## Volume per atom of AlGaIn2O6 (P-6m2) as a function of biaxial strain in the (0001) plane

We determine, with PBEsol in CP2K 2026.2, the biaxial strain in the (0001) plane at which AlGaIn2O6 (P-6m2) attains a volume per atom of 11.40 Å³ to within 0.01 Å³. Calculations are available only at -0.5, 0, +0.5 and +1 %.

We begin at 0 % and obtain 11.46 Å³.

The result so far is too high. Given that stretching a crystal usually gives it more volume, -0.5 % is run next and yields 11.40 Å³. The result lies within tolerance, so the search stops after two runs.